On the choice of strain along [100] under uniaxial stress that gives RbLiTa2O6 (Pmm2) a desired band gap

Calculations with PBEsol in Quantum ESPRESSO are used to determine the strain along [100] under uniaxial stress at which RbLiTa2O6 (Pmm2) attains a band gap of 2.20 eV, to within 0.01 eV. The calculations, however, can be carried out only at the settings -1, 0, +1 and +2 %, and the answer must therefore be sought among these values.

We begin at 0 %, where the calculation gives 2.16 eV. As the result is too low and one run is not enough to tell the direction, we try -1 % next, which gives 2.20 eV. This meets the target 2.20 eV within the tolerance, which concludes the search after two runs.